To identify which of 13 crystals with the wurtzite structure had a volume per atom of 24.32 Å³ within 0.80 Å³, the candidates were calculated individually with rVV10 in Quantum ESPRESSO 7.5. Values of the mean atomic mass, already known for every candidate, are given in the table below.

<table>
<tr><th>candidate</th><th>mean atomic mass (u)</th></tr>
<tr><td>WN</td><td>99</td></tr>
<tr><td>BN</td><td>12</td></tr>
<tr><td>GaAs</td><td>72</td></tr>
<tr><td>InN</td><td>64</td></tr>
<tr><td>CdSe</td><td>96</td></tr>
<tr><td>GaN</td><td>42</td></tr>
<tr><td>GaP</td><td>50</td></tr>
<tr><td>ZnSe</td><td>72</td></tr>
<tr><td>SiC</td><td>20</td></tr>
<tr><td>GaSb</td><td>96</td></tr>
<tr><td>GeTe</td><td>100</td></tr>
<tr><td>HgSe</td><td>140</td></tr>
<tr><td>MoN</td><td>55</td></tr>
</table>

For crystals with the wurtzite structure, previous results indicated that the mean atomic mass and the volume per atom mostly rose together, those with a higher mean atomic mass having a larger volume per atom. This informed the selection. The first candidate was GaSb, whose volume per atom came out as 30.15 Å³. As the value exceeded the target, the next candidate was GaAs, whose mean atomic mass was lower at 72 u. The result was 23.80 Å³. This crystal matched the target of 24.32 Å³, and the search ended after two runs.